Among 8 crystals that contain silicon, I wanted one with an effective electron mass of 0.20 mₑ, to within 0.01 mₑ. The effective electron mass was calculated with BEEF-vdW in VASP for one candidate at a time.

From earlier calculations I have the band gap for every candidate:

| candidate | band gap (eV) |
|---|---|
| Y2Si2Se7 (C2/m) | 0.47 |
| MgCu2SiSe4 (I-42m) | 0.72 |
| MgAg2SiSe4 (I-42m) | 0.73 |
| Y2Si2S7 (C2/m) | 1.55 |
| MgCuAgSiSe4 (I-4) | 0.67 |
| Sr2SiO4 (I4/mmm) | 4.20 |
| MgBeSi2As4 (I-4) | 1.25 |
| HfSiS4 (I4_1/amd) | 1.75 |

I chose the next candidate using a trend from earlier results for crystals that contain silicon: where the band gap is larger, the effective electron mass is mostly larger as well.

For MgCu2SiSe4, the first one I calculated, the effective electron mass is 0.12 mₑ. Below the target, so I went to a larger band gap. Y2Si2S7 (1.55 eV) gives 0.44 mₑ. The linear estimate from the last two points gives a band gap of about 0.93 eV. Of the remaining crystals, MgAg2SiSe4 comes closest at 0.73 eV, with 0.13 mₑ. Since the result is below the target, I picked MgBeSi2As4, with a larger band gap of 1.25 eV. Its result is 0.24 mₑ. After four runs, the search ends without a match. Going by the results so far and the rule I used to pick candidates, the crystal I am after should have a band gap between 0.73 eV and 1.25 eV, but none of the untried candidates falls in that range. The closest I got was MgBeSi2As4, at 0.24 mₑ.